Which of 10 crystals that contain manganese comes to a volume per atom of 14.72 Å³, within 0.30 Å³, is found by calculating the candidates one after another with PBE in VASP 6.6.1. Each candidate comes with a known mean atomic mass, as listed here.

| candidate | structure | mean atomic mass (u) |
|---|---|---|
| LiNbMnO4 | P4_322 | 31 |
| Mn3Co3N8 | R-3m | 32 |
| MnCoNi | P3m1 | 58 |
| LaMn2In6Ni | Pmmn | 100 |
| MnCo2RuPb2 | P-3m1 | 115 |
| Zr6Mn7Ga8Sn8 | I4/mmm | 84 |
| MnZn3RuSn2 | Pnma | 84 |
| Mn9Ga16Fe | R3m | 64 |
| LaMnPtGe2 | P4/nmm | 107 |
| La2Lu4Mn23 | Imm2 | 77 |

For crystals that contain manganese, earlier results suggest a useful rule: where the mean atomic mass is higher, the volume per atom is mostly larger too. This helps decide which candidate to try.

For LaMnPtGe2, tried first, the volume per atom is 19.45 Å³. The last result lies above the target, which calls for a lower mean atomic mass. The candidate La2Lu4Mn23, at 77 u, yields 14.91 Å³. With this, the target of 14.72 Å³ is met within the tolerance, and the search among the crystals is over.